Finding a crystal with a target minimum direct gap among films with (100) faces

We want to find, among 10 films with (100) faces, one with a minimum direct gap of 1.07 eV (within 0.20 eV). Each candidate is calculated in turn using PBEsol in GPAW 26.7.0. From earlier calculations, the mean nearest-neighbour distance of each candidate is already known:

\begin{tabular}{lrrr}
\hline
candidate & crystal structure & film & mean nearest-neighbour distance (Å) \\
\hline
ZnPbPF(100) & P4/nmm & 4.0 Å & 2.296 \\
AlNO4(100) & P2\_1 & 7.8 Å & 1.413 \\
GeO2(100) & P4\_32\_12 & 7.5 Å & 1.765 \\
CuAgS(100) & Cmcm & 5.9 Å & 2.261 \\
Sc2GeTe4(100) & I-4m2 & 8.8 Å & 2.787 \\
SiO2(100) & rutile & 14.7 Å & 1.757 \\
BaSrF4(100) & P4/nmm & 4.2 Å & 2.434 \\
Ga3SbAs2(100) & Imm2 & 8.3 Å & 2.483 \\
Sr2Li2TeC(100) & Pmn2\_1 & 8.2 Å & 2.415 \\
HfO2(100) & – & 7 Å, O at the surface & 2.016 \\
\hline
\end{tabular}

For films with (100) faces, earlier results show that those with a larger mean nearest-neighbour distance mostly have a smaller minimum direct gap. That helps decide which candidate to try next.

The first candidate, SiO2(100), gives 4.56 eV.

That is too high, so the next candidate should have a larger mean nearest-neighbour distance: Ga3SbAs2(100), with 2.483 Å. It gives 0.99 eV.

With this result the crystal counts as a match for 1.07 eV, and no further candidates need to be checked.